Among 14 crystals that contain scandium, one with a mean nearest-neighbour distance of 2.703 Å (tolerance 0.030 Å) is wanted. Candidates are calculated singly with PBEsol in Quantum ESPRESSO.

The mean atomic mass is available for each candidate beforehand:

| candidate | structure | mean atomic mass (u) |
|---|---|---|
| ScGaO3 | R32 | 32.5 |
| Na3Y2ScO6 | C2/m | 32.3 |
| Sc2V2CoCu | P4/mmm | 52.4 |
| ScBi | rock salt | 127.0 |
| Sc2AgSnN4 | P-6m2 | 46.6 |
| Sc2AlGa3N6 | P31m | 34.2 |
| LiScPd2 | P4/mmm | 66.2 |
| ScAlBi2O6 | P4/mmm | 58.6 |
| La2ScAlO6 | R-3 | 44.6 |
| La3ScN | Pm-3m | 95.1 |
| La3ScO6 | P3m1 | 55.8 |
| ScAuGe | half-Heusler | 104.9 |
| Sc2N | I4_1/amd | 34.6 |
| ScSn2BiO6 | P4/mmm | 58.7 |

For crystals that contain scandium, earlier results link a higher mean atomic mass to a larger mean nearest-neighbour distance in most cases. This trend guides which candidate is tried next. Starting with Sc2AgSnN4, we obtain a mean nearest-neighbour distance of 2.130 Å. That is too low, so a crystal with a higher mean atomic mass comes next: La3ScN, with a mean atomic mass of 95.1 u. It gives 2.757 Å. The result is above the target. We move to a lower mean atomic mass and try LiScPd2 (66.2 u), which gives 2.720 Å. The search therefore ends here, with this crystal as the one sought.